### How the pressure controls the lattice parameter c of HfGeO4 (P-4m2)

The question here is at which pressure the lattice parameter c of HfGeO4 (P-4m2) reaches 5.1702 Å, within 0.0100 Å, and we answer it with PET-OMat-S+D3(BJ) calculations in UPET. We're limited here, because the only settings available for a run are 0, 4, 8 and 16 GPa.

The first run is at 0 GPa, and it comes out at 5.4166 Å.

What we have so far is too high. Physics helps here: pressure usually shortens the lattice parameters. Following that, the next setting is 8 GPa, and it gives 5.2722 Å.

A straight line through the last two runs reaches the target at about 13.7 GPa. The nearest setting we can use is 16 GPa, and it gives 5.1707 Å.

That result is within the tolerance, and the search ends.